# Finding a target effective electron mass among crystals of space group Imm2

This search looked among 12 crystals of space group Imm2 for one with an effective electron mass of 0.99 mₑ, within 0.04 mₑ. Candidates were calculated one after another using PBE in VASP. The band gap of each candidate was known from earlier calculations and is listed below.

```
candidate,band gap (eV)
Mg2ZnCd4HgTe8,0.61
AlGa2SbP2,0.68
Mg4CdSe4S,2.16
Ga2InN3,0.57
Zn2Hg2PbS5,1.10
Na4P3Br3,1.73
HfTi2GeO8,1.47
YAlInN3,1.20
MgCd2O3,0.54
TiSnP2N6,0.80
NaLi2N3O6,2.19
Zn2CdHg2S5,0.55
```

The choice of the next candidate was guided by earlier results for crystals of space group Imm2: in these, a larger band gap was mostly found together with a larger effective electron mass. AlGa2SbP2 was taken as the first candidate. Its effective electron mass was 0.10 mₑ. The value fell short of the target, so the search moved to a larger band gap, taking Zn2Hg2PbS5 (1.10 eV). It gave 0.49 mₑ. From the last two results, a straight line pointed to a band gap of about 1.64 eV. The remaining crystal closest to this was Na4P3Br3, with 1.73 eV. Its result was 0.98 mₑ. This crystal satisfied the target within the tolerance, and no further candidates were checked.